**Finding a wanted elastic constant C12 among crystals that contain strontium**

One candidate at a time, MACE-MPA-0 runs in MACE look for a crystal among 10 crystals that contain strontium with an elastic constant C12 of 34 GPa, within 4 GPa.

Each candidate's formation energy, taken from earlier calculations:

| candidate | formation energy (eV/atom) |
|---|---|
| Sr2GaAgO4 (P4/mmm) | -2.108 |
| SrGdCuO4 (I4mm) | -2.337 |
| SrGe4 (I4/mmm) | -0.211 |
| Sr2NbAgO6 (Fm-3m) | -2.181 |
| Sr2ZnTeO6 (Fm-3m) | -2.155 |
| SrCaRu2O6 (P4/mmm) | -1.846 |
| Ba2SrNb3O9 (P-3m1) | -2.911 |
| SrZrTeO2 (P4/mmm) | -2.242 |
| SrMgS2 (P4/mmm) | -1.604 |
| SrHfZn2 (P4/mmm) | -0.097 |

Among crystals that contain strontium, those whose formation energy is higher have mostly shown a lower elastic constant C12 in earlier results. The search uses this as a guide.

The first candidate, Sr2ZnTeO6, gives 89 GPa. This is too high. The next candidate should have a higher formation energy. SrGe4, at -0.211 eV/atom, gives 51 GPa. To come down, the next choice is SrHfZn2, whose formation energy of -0.097 eV/atom is higher. It gives 33 GPa. That matches the target of 34 GPa, so this is the crystal sought, found after three runs.